# Finding the biaxial strain in the (001) plane that gives Al2GaInN4 (P-42m) its wanted volume per atom

Calculations with PET-OMAD-S in UPET 0.3.1 tell us at which biaxial strain in the (001) plane the volume per atom of Al2GaInN4 (P-42m) equals 11.897 Å³ within 0.007 Å³. Only the settings -0.5, 0, +0.5 and +1 % are available for a run, and the search stays within them.

Starting at 0 %, we find 11.852 Å³. At this point the value is too low. The next run uses +0.5 %, because stretching a crystal usually gives it more volume, and it gives 11.899 Å³. That is close enough to the target of 11.897 Å³, and the search ends here. Exactly 11.897 Å³ would correspond to about +0.479 %, interpolating between the runs.